## Screening crystals that contain tin by volume per atom

Calculations with PBE in VASP 6.6.1 are run on one candidate at a time to find which of 12 crystals that contain tin has a volume per atom of 11.31 Å³, within 0.70 Å³. The following table lists the candidates together with their mean atomic masses, which were available beforehand.

```json
[
  {"candidate": "Al2Sn", "structure": "antifluorite", "mean atomic mass (u)": 57.6},
  {"candidate": "SnPb3Te2S2", "structure": "P4/mmm", "mean atomic mass (u)": 132.5},
  {"candidate": "SiGeSn2", "structure": "P2/m", "mean atomic mass (u)": 84.5},
  {"candidate": "In3Pd8Sn", "structure": "P-6m2", "mean atomic mass (u)": 109.5},
  {"candidate": "ZrSnS4", "structure": "Pc", "mean atomic mass (u)": 56.4},
  {"candidate": "HfSnSe4", "structure": "Imma", "mean atomic mass (u)": 102.2},
  {"candidate": "Si5SnC2", "structure": "Amm2", "mean atomic mass (u)": 35.4},
  {"candidate": "Sn4AsP3", "structure": "Pm-3m", "mean atomic mass (u)": 80.3},
  {"candidate": "Ni3Ru2Sn2", "structure": "Pnma", "mean atomic mass (u)": 87.9},
  {"candidate": "Ni20Sn3B6", "structure": "Fm-3m", "mean atomic mass (u)": 55.0},
  {"candidate": "ZrGeSn2O8", "structure": "Pmm2", "mean atomic mass (u)": 44.1},
  {"candidate": "Si3Ge5Sn2", "structure": "Cm", "mean atomic mass (u)": 68.5}
]
```

For crystals that contain tin, earlier results show that the mean atomic mass and the volume per atom mostly rise together, with a higher mean atomic mass usually meaning a larger volume per atom. This pattern guided which candidates were tried.

1. The search begins with ZrSnS4, and the calculation gives 21.60 Å³.
2. That result is too high, so the next candidate is a crystal with a lower mean atomic mass: ZrGeSn2O8, whose mean atomic mass is 44.1 u. It gives 11.54 Å³.

With this the search ended, since this crystal meets the target of 11.31 Å³, after two runs in total.